# Matching a target mean nearest-neighbour distance within a set of crystals of space group P3m1

Search among 10 crystals of space group P3m1 for a mean nearest-neighbour distance of 1.912 Å, within 0.010 Å. Method: SevenNet-l3i5+D3(BJ) in SevenNet, one candidate per run. For each candidate the mean atomic mass is known in advance:

```
candidate    mean atomic mass (u)
GaAlN2                       31.2
AlIn2Sb3                    103.7
Ga4TeSe2S                    74.6
Hf2SeS3                      88.7
Al4As3P                      45.5
AlIn2As3                     80.2
ZnCdSe2                      83.9
ZnCd3Te2Se2                 102.0
HfSnSe3S                     94.4
AlIn2P3                      58.3
```

Among crystals of space group P3m1, a higher mean atomic mass mostly goes with a larger mean nearest-neighbour distance, according to earlier results. The search uses this.

The first candidate is AlIn2As3, with a mean nearest-neighbour distance of 2.552 Å. Too high. Next is GaAlN2, with the lower mean atomic mass of 31.2 u, giving 1.909 Å. This crystal satisfies the search for 1.912 Å. Total: two runs.